The aim is to find the pressure at which VPt (Pmma) has a lattice parameter a of 4.346 Å (tolerance 0.003 Å). Calculations were run with PBEsol in GPAW. The available settings are limited to 0, 2.5, 5 and 10 GPa.

Starting at 0 GPa, the value obtained is 4.360 Å. The value so far is too high. Since pressure usually shortens the lattice parameters, the next run used 5 GPa, which gave 4.334 Å. From a linear estimate the target should lie at roughly 2.7 GPa. The run is made at 2.5 GPa, the closest available setting, and returns 4.347 Å. As this is close enough to the target of 4.346 Å, no further runs were needed.